Sought: the strain along [001] under uniaxial stress that gives AlIn2SbP2 (Imm2) a volume per atom of 26.933 Å³, within 0.010 Å³. All runs were made with r2SCAN in VASP. No settings other than -1, 0, +1 and +2 % were considered in the calculations.

At 0 %, the first run yields 26.754 Å³.

The next run used +1 %, which gave 26.840 Å³. This setting was chosen on the side indicated by physics, since stretching a crystal usually gives it more volume and the preceding value was too low.

The target is estimated at about +2.1 % by a straight line through the two latest runs. The nearest setting that can be used is +2 %, and it gives 26.928 Å³.

The deviation from the target is within the tolerance. The search was therefore closed.